Among 13 crystals of space group P3m1, we look for a mean nearest-neighbour distance of 2.1781 Å. Anything within 0.0300 Å will do. The mean nearest-neighbour distance comes from rSCAN calculations in VASP, done for one candidate after another.

Below is the known mean atomic mass of each candidate.

```
candidate     mean atomic mass (u)
MgHgO2                       64.22
Zn2Hg2Te2SeS                112.27
GaIn2As3                     87.35
LaBiTe2F2                   106.85
LaScO3                       46.37
Zn3SeS2                      56.54
TaNbCN                       74.97
In3As2P                      87.55
La2InAu2Ge                  143.20
Ta2Nb3VN6                    64.63
MgZn3Se2S2                   55.31
CaGeCO                       35.18
In2NiPd                      98.69
```

In earlier results for crystals of space group P3m1, mean atomic mass and mean nearest-neighbour distance mostly rise together. So we pick candidates by their mean atomic mass.

We begin with In2NiPd. Its calculated mean nearest-neighbour distance is 2.6131 Å.

Too high, so the next pick has a lower mean atomic mass. That is LaScO3, at 46.37 u, and it comes out at 2.1906 Å.

So this is the crystal that matches the target of 2.1781 Å. The search ends.